Of 13 crystals that contain caesium, one is sought whose band gap is 9.1 eV, within 0.3 eV. Runs use HSE06@PBE in GPAW, one candidate after another. Crystal structures were relaxed with r2SCAN before these calculations. The table lists the mean atomic mass of each candidate, which is already known.

<table>
<tr><th>candidate</th><th>structure</th><th>mean atomic mass (u)</th></tr>
<tr><td>CsGeI3</td><td>Pnma</td><td>117.25</td></tr>
<tr><td>CsRbSnI5F</td><td>Imm2</td><td>110.07</td></tr>
<tr><td>CsRbPt3S4</td><td>Cmcm</td><td>103.54</td></tr>
<tr><td>Cs2RbBiH6</td><td>Fm-3m</td><td>56.63</td></tr>
<tr><td>CsKAl2F8</td><td>P-4m2</td><td>31.50</td></tr>
<tr><td>CsReO4</td><td>I4_1/amd</td><td>63.85</td></tr>
<tr><td>Cs2HI</td><td>P4/mbm</td><td>98.43</td></tr>
<tr><td>CsLuSeS</td><td>P2/m</td><td>104.73</td></tr>
<tr><td>CsMgF3</td><td>cubic perovskite</td><td>42.84</td></tr>
<tr><td>Cs2SiCl5F</td><td>I4mm</td><td>54.46</td></tr>
<tr><td>CsGaS2</td><td>C2/c</td><td>66.69</td></tr>
<tr><td>CsRbSr2Cl6</td><td>Amm2</td><td>60.63</td></tr>
<tr><td>Cs2CdSnBr2Cl4</td><td>I4/mmm</td><td>79.85</td></tr>
</table>

Earlier results suggest a rule for crystals that contain caesium. Those with a higher mean atomic mass mostly show a smaller band gap, and the next candidate is picked accordingly.

1. The search starts with CsGeI3, whose band gap comes out at 2.9 eV.
2. Below the target, so the search moves to a lower mean atomic mass. CsMgF3, with 42.84 u, gives 9.1 eV.

This is the crystal that was looked for, so the search ends here.